### Picking out a crystal with the right c-axis product of resistivity and mean free path from crystals of space group I4/mmm that contain gold

Here we search among 13 crystals of space group I4/mmm that contain gold for a c-axis product of resistivity and mean free path of 13.24 ×10⁻¹⁶ Ω m². A result within 0.30 ×10⁻¹⁶ Ω m² counts as a match. We calculate the candidates one after another with PBEsol in the unnamed code.

Earlier calculations give us the volume per atom of every candidate. These values are collected in the following table.

\begin{tabular}{lr}
\hline
candidate & volume per atom (Å³) \\
\hline
Au3Pd & 16.33 \\
AuPd3 & 15.13 \\
AlAu2 & 16.14 \\
ScAu2 & 17.83 \\
AuPt3 & 15.49 \\
Cu2AgAu & 14.11 \\
TaAu2 & 16.97 \\
Cu3Au & 12.82 \\
Au & 17.00 \\
Ag3Au & 16.71 \\
NbAu2 & 17.06 \\
YAu2 & 20.19 \\
Au3Pt & 16.47 \\
\hline
\end{tabular}

Let us use what is already known about crystals of space group I4/mmm that contain gold. For these crystals, earlier results show that a larger volume per atom mostly comes with a larger c-axis product of resistivity and mean free path, and this helps us decide which candidate to try.

To begin, we calculate Au and obtain a c-axis product of resistivity and mean free path of 8.50 ×10⁻¹⁶ Ω m². Since the value is too low, a crystal with a larger volume per atom is chosen next. This is YAu2, with 20.19 Å³, and it gives 13.87 ×10⁻¹⁶ Ω m². The result is above the target. Moving to a smaller volume per atom leads to ScAu2, whose volume per atom is 17.83 Å³. The calculation gives 16.92 ×10⁻¹⁶ Ω m². With ScAu2, the value went the wrong way, even though the rule of thumb suggested otherwise. This shows that the volume per atom alone does not decide the result. The search goes on. To bring the value down, a crystal with a smaller volume per atom is needed. NbAu2, with a volume per atom of 17.06 Å³, gives 13.25 ×10⁻¹⁶ Ω m². We can stop here: this crystal meets the target of 13.24 ×10⁻¹⁶ Ω m².